Na2MgSe2 (P-4m2) and the share of Se replaced by S needed for a target density

At which share of Se replaced by S does the density of Na2MgSe2 (P-4m2) reach 2.075 g/cm³, within 0.050 g/cm³? Calculations with MACE-MPA-0 in MACE 0.3.16 answer this. Only the settings 0, 25, 50, 75 and 100 % are available for calculation.

The first run, at 100 %, gives 1.735 g/cm³. The search starts at an extreme setting, and the value there is too low. That leaves only one direction to go. Setting 75 % comes next and yields 1.979 g/cm³. The direction is right, the distance not yet. At 50 %, the value is 2.210 g/cm³. The target of 2.075 g/cm³ lies between the results for 50 % and 75 %, two neighbouring settings, yet neither result falls within the tolerance. The closer one is 75 %, with 1.979 g/cm³. A straight line between the two results reaches the target at about 65 %.